Among 10 oxygen vacancies, which one reaches a defect formation energy of 5.9 eV, within 0.1 eV? We calculate the defect formation energy with PBEsol in GPAW 26.7.0, candidate by candidate. Earlier calculations give the outward shift of the neighbours of each candidate. The table lists these values.

| candidate | crystal structure | defect | mean outward shift of neighbours (Å) |
|---|---|---|---|
| AlCuO2 | P6_3/mmc | O vacancy, cell of 31 atoms | -0.100 |
| Ba2ZrSnO6 | P4/mmm | O vacancy (next to 2 Sn), cell of 29 atoms | -0.091 |
| TiO2 | Pbcn | O vacancy, cell of 23 atoms | 0.108 |
| MnP2O6 | P-31m | O vacancy, cell of 26 atoms | -0.075 |
| ZrHf2TiO8 | P-42m | O vacancy (3-fold site), cell of 23 atoms | -0.011 |
| HfGeO4 | Cmmm | O vacancy (next to 1 Ge and 2 Hf), −0.8% biaxial strain in the (010) plane, cell of 23 atoms | -0.139 |
| GeSn3O8 | Immm | O vacancy (site 1 of 3), cell of 23 atoms | -0.158 |
| TaNbO5 | Immm | O vacancy (next to 2 Nb), cell of 27 atoms | 0.288 |
| Cr3AlCl4O4 | – | O vacancy (next to 4 Cr), sheet, cell of 23 atoms | -0.013 |
| Mg3CuO4 | Pm-3m | O vacancy (next to 6 Mg), cell of 31 atoms | 0.066 |

For oxygen vacancies, outward shift of the neighbours and defect formation energy tend to rise together. A larger outward shift of the neighbours mostly means a higher defect formation energy. This trend steers the search. The search begins with the O vacancy in TiO2, which gives 5.4 eV. Below the target, so we move to a larger outward shift of the neighbours. The O vacancy in TaNbO5 (0.288 Å) yields 5.9 eV. This is the crystal we were looking for. Its result matches the target, 5.9 eV.